**TaNbC2 (R-3m): strain along [1-100] under uniaxial stress for a specified density**

At which strain along [1-100] under uniaxial stress does TaNbC2 (R-3m) have a density of 11.28 g/cm³, within 0.01 g/cm³? This is determined with PET-OMAD-S calculations in UPET. The answer must come from runs at -2.25, -1.5, -0.75 and 0 %, since these are the only settings that can be computed.

Starting at 0 % gives 11.25 g/cm³.

Stretching a crystal usually lowers its density. As the value is too low, −0.75 % is the next setting to try. It gives 11.28 g/cm³.

This is close enough to 11.28 g/cm³. The search is complete.